For 12 crystals that contain nitrogen, the density is computed one by one with PET-OMat-S using UPET, until a value of 11.281 g/cm³ within 0.300 g/cm³ is found.

For each candidate, the mean atomic mass is available in advance, as shown below.

```
candidate    structure  mean atomic mass (u)
MgTa2PbN4        I-4m2                  81.2
KCuTeN2          P-4m2                  51.7
TaZnN2           P-6m2                  68.6
NaN3              R-3m                  16.3
TaNbVN3          P-6m2                  61.1
HfCr2N3         I4/mmm                  54.1
ScAl2Ga2N5        C2/m                  30.8
Sc4In3N7          C2/m                  44.5
AlGaIn10N12      I-42m                  58.9
Sc3Ga2N5        I4/mmm                  34.4
Y2Sc2Al3N7        R-3m                  31.9
Ti4Cr2CN         P-3m1                  40.2
```

Among crystals that contain nitrogen, those with a higher mean atomic mass have mostly been found to have a higher density as well. The choice is guided accordingly. The first candidate is KCuTeN2, and its density comes out as 4.315 g/cm³. The value falls short of the target. Next, MgTa2PbN4 is chosen for its higher mean atomic mass (81.2 u), and 11.178 g/cm³ is obtained. The search is ended here, since this crystal is the one sought. It was found after two runs.